Among 13 crystals of space group Pnma that contain copper, which one has a maximum atomic spin moment of 7.0 μB, within 0.2 μB? PBE+U calculations in VASP 6.6.1 are run for one candidate at a time. Known volume per atom, taken from earlier calculations, per candidate:

```
candidate,volume per atom (Å³)
EuCuP2,19.3
NaNiCuO2,12.6
LiMnCuO2,11.3
LiCoCuO2,10.5
TlNiCuO2,16.1
SrGdCuSe3,25.4
RbCoCu2O3,19.5
CrCuSiO4,10.8
GdMgCu5,15.8
LiNiCuO2,10.5
EuCu5Ag,16.2
FeCuSiO4,11.3
CoCuF5,13.2
```

In earlier data on crystals of space group Pnma that contain copper, candidates whose volume per atom is larger mostly also have a maximum atomic spin moment that is larger. The next pick relies on this.

Starting with CrCuSiO4 gives a maximum atomic spin moment of 3.1 μB. The result is below the target. EuCuP2 has a larger volume per atom (19.3 Å³) and is tried next. It gives 6.7 μB. Linear estimate: a volume per atom of about 20.0 Å³. Nearest remaining candidate: RbCoCu2O3, with 19.5 Å³. Result: 2.9 μB. The rule of thumb fails for RbCoCu2O3. Its result lies further from the target. Other things than the volume per atom matter too. Search continues. Since the value is too low, SrGdCuSe3 is chosen for its larger volume per atom of 25.4 Å³. Its result is 6.9 μB. That matches 7.0 μB. Search done after four runs.